Here's a search through 12 crystals that contain antimony for a band gap of 0.25 eV (tolerance 0.04 eV). Each band gap is an r2SCAN calculation in GPAW, done one candidate at a time. For each candidate, the mean atomic mass is already available:

```
candidate	mean atomic mass (u)
Sr4Bi3Sb4P (I4mm)	124.62
Ga4InSb5 (Cm)	100.25
AgSbSeS (R3m)	85.17
AgSbS2 (R3m)	73.44
Bi2SbAs5Te6 (Pm)	119.99
Li6BiSb (Pmmn)	46.55
B2SbAs (Cm)	54.58
Ge3Sb2Te3Se3 (Cm)	98.28
ScGeSbTe4 (Cmme)	107.11
InPd2Sb (Pmn2_1)	112.36
NaCdSb (P4/nmm)	85.72
InCdSbS (R3m)	95.26
```

Among crystals that contain antimony, the earlier data show mean atomic mass and band gap mostly moving in opposite directions: a higher mean atomic mass usually means a smaller band gap. The choice of candidates follows that.

First up: NaCdSb, with a band gap of 0.47 eV.

That's too high, so next is a crystal with a higher mean atomic mass: Ge3Sb2Te3Se3, at 98.28 u. It gives 0.52 eV.

Ge3Sb2Te3Se3 went in the opposite direction to what the mean atomic mass suggested, so the mean atomic mass is only a rough guide. Since the result is above the target, I picked a crystal with a higher mean atomic mass, InPd2Sb with 112.36 u, and got 0.00 eV.

A straight-line fit to the last two points suggests a mean atomic mass of about 105.59 u. That makes ScGeSbTe4 (107.11 u) the best remaining pick, and it comes out at 0.00 eV.

Too low. Moving to a lower mean atomic mass, the next candidate is Ga4InSb5 (100.25 u), which gives 0.27 eV.

This one meets the target of 0.25 eV, so the search ends here after five runs.